## The minimum direct gap of crystals that contain aluminium and the choice of a crystal

The task is to find which of 9 crystals that contain aluminium has a minimum direct gap of 1.212 eV, within 0.070 eV. The minimum direct gap is calculated with B3LYP in PySCF 2.15.1, one candidate at a time. The crystal structures had been relaxed beforehand with another method, PBEsol. The mean atomic mass is already known for all candidates. It is listed in the following table.

| candidate | structure | mean atomic mass (u) |
|---|---|---|
| AlGa2N3 | P3m1 | 34.74 |
| Al4Sb3P | P-43m | 63.02 |
| Al3SbAs2 | P3m1 | 58.76 |
| Al3SbAsP | P3m1 | 51.43 |
| AlIn2As3 | P3m1 | 80.23 |
| AlIn3As4 | I-42m | 83.89 |
| AlCuTe2 | P3m1 | 86.43 |
| Al2AsP | P-4m2 | 39.96 |
| BaAlGeH | P3m1 | 59.49 |

In earlier results for crystals that contain aluminium, the crystals whose mean atomic mass is higher mostly have a minimum direct gap that is smaller. This trend guides the choice. For AlCuTe2, the first candidate, the calculation gives a minimum direct gap of 0.291 eV. The result lies below the target. We therefore turn to a crystal with a lower mean atomic mass, namely AlIn2As3 (80.23 u), and obtain 1.301 eV. A straight line through the last two results puts the target at a mean atomic mass of about 80.78 u. Of the remaining candidates, AlIn3As4 comes nearest, at 83.89 u, and it gives 1.206 eV. Since the result is within the tolerance, the search has found its crystal.